Calculations with PBE in VASP are used to find the biaxial strain in the (001) plane at which MnCoNi5Pt (Pmmm) attains a mean nearest-neighbour distance of 2.5194 Å, to within 0.0020 Å. Runs can be carried out at -1.5, -1, -0.5 and 0 %, and at no other setting.

Starting at 0 %, the calculation returns 2.5269 Å.

The value obtained so far is too high. Since stretching a crystal usually moves its atoms apart, the next run uses −0.5 %, which gives 2.5187 Å. This value lies within the tolerance of the target, so the search stops here.